# Picking from crystals of three elements by Young's modulus

Target Young's modulus: 36 GPa, within 8 GPa. Candidates: 10 crystals of three elements. Calculated one by one, SOGGA, VASP 6.6.1. Earlier calculations give the volume per atom of each candidate. They are listed below.

| candidate | structure | volume per atom (Å³) |
|---|---|---|
| Y3AlO6 | R3 | 12.39 |
| AgInTe2 | I-42d | 32.58 |
| Mg3BeSe4 | P-43m | 23.42 |
| LaLuO3 | P-6m2 | 19.53 |
| CuSi2P3 | Imm2 | 17.52 |
| TeSeO6 | R-3 | 10.54 |
| MgBe3Se4 | P-43m | 18.95 |
| YAl3O6 | R3 | 9.56 |
| CaCuBi | P6_3mc | 22.69 |
| W2S5O | I4/mmm | 22.50 |

Earlier results on crystals of three elements: as the volume per atom rises, the Young's modulus mostly falls. A larger volume per atom usually means a lower Young's modulus. This guides which candidate to try.

First calculation, MgBe3Se4: 87 GPa.

Over target, so larger volume per atom next. Candidate CaCuBi, volume per atom 22.69 Å³. Result: 91 GPa.

CaCuBi breaks the trend. Cannot rely on volume per atom alone. Search goes on. Over target, so larger volume per atom next. Candidate Mg3BeSe4, volume per atom 23.42 Å³. Result: 52 GPa.

The value is too high. With a larger volume per atom of 32.58 Å³, AgInTe2 is next and gives 39 GPa.

This is the one. We stop here.